I wanted to find the biaxial strain in its plane at which WMoS4 (single layer) has a minimum direct gap of 1.492 eV (tolerance 0.020 eV), so I ran ABINIT with LDA at several settings. I should mention that the geometries were relaxed beforehand with PBE. Runs are possible only at -2, -1, 0, +1 and +2 %.

Starting at 0 %, I got a value of 1.705 eV.

The value was above the target. Since a single run doesn't show the direction, I made a second one at +2 %, which gave 1.499 eV.

That falls within the tolerance, so I did not need further runs. It took two runs in all.